## Matching a wanted formation energy among crystals of space group P4/mmm that contain fluorine

We search 8 crystals of space group P4/mmm that contain fluorine for a formation energy of −1.85 eV/atom, allowing a deviation of 0.02 eV/atom. The calculations, one candidate at a time, use PBE+D3(BJ) in GPAW. The mean atomic mass of every candidate is known in advance and is given in the following table.

| candidate | mean atomic mass (u) |
|---|---|
| Na4SrTe2F2 | 52.5 |
| MgPbF6 | 43.2 |
| HgPbF6 | 65.2 |
| MnPbF6 | 47.0 |
| Rb5PF2 | 62.0 |
| Na4SrSe2F2 | 41.7 |
| Na4SrS2F2 | 31.3 |
| ZnPbF6 | 48.3 |

Since earlier results for crystals of space group P4/mmm that contain fluorine show that those with a higher mean atomic mass mostly have a higher formation energy, we let the mean atomic mass guide our choice.

Our first choice is HgPbF6. Its formation energy is −1.65 eV/atom. Since we are above the target, the next candidate should have a lower mean atomic mass. We choose Na4SrTe2F2, whose mean atomic mass is 52.5 u, and get −1.60 eV/atom. Contrary to the rule of thumb, Na4SrTe2F2 takes us further from the target. Clearly the mean atomic mass does not decide everything, and the search goes on. Because the value is above the target, we look for a lower mean atomic mass and take MgPbF6 (43.2 u). Its result is −2.30 eV/atom. From the last two results, a linear estimate gives a mean atomic mass of roughly 49.2 u. Among the candidates left, ZnPbF6 is nearest with 48.3 u. The result is −1.85 eV/atom. With this result the search is over, because this crystal is the one being sought.